Using UPET 0.3.1 with PET-OMat-S, we calculate the formation energy of 13 crystals that contain gallium, one at a time, looking for a value of -0.12 eV/atom within 0.02 eV/atom. The table below lists the mean nearest-neighbour distance of every candidate, taken from earlier calculations.

| candidate | structure | mean nearest-neighbour distance (Å) |
|---|---|---|
| Ga6PN5 | P3m1 | 2.000 |
| YGa2N3 | C2/c | 2.108 |
| GaIn2N3 | Pm | 2.060 |
| Ga8As5P3 | Amm2 | 2.427 |
| Ga7InSb8 | F-43m | 2.704 |
| ZnGa2SiN4 | I-42m | 1.853 |
| Ga4SbAs2P | R3m | 2.478 |
| Ga5InN6 | P31m | 1.981 |
| Al2Ga7InAs10 | Pm | 2.493 |
| AlGaS3 | R3c | 2.404 |
| AlGa7Au4 | Amm2 | 2.660 |
| GaSe | P6_3/mmc | 2.715 |
| Al2GaIn5Sb2P6 | Fmm2 | 2.505 |

To guide the choice, we rely on earlier results for crystals that contain gallium: where the mean nearest-neighbour distance is larger, the formation energy is mostly higher as well. First, Ga4SbAs2P is calculated, giving a formation energy of -0.26 eV/atom. Since the value is too low, we try Ga7InSb8, whose mean nearest-neighbour distance is larger at 2.704 Å. The result is -0.13 eV/atom. This crystal meets the requirement, so no further candidates need to be checked.